Target: a band gap of 1.884 eV for Cs6Br4O (R-3c), with a tolerance of 0.004 eV. We vary the biaxial strain in the (0001) plane and calculate each case with PBEsol in SIESTA 5.4.2. The atoms sit where a prior PBE relaxation put them. Any run has to use one of -1.6, -0.8, 0, +0.8 and +1.6 %. Settings in between are not available.

Run one, at +1.6 %: 1.840 eV.
The first run used a setting at the end of the range. Its result was too low. Only settings on one side remain. The next run uses 0 %. It gives 1.882 eV.
The result matches 1.884 eV within the tolerance, which ends the search after two runs.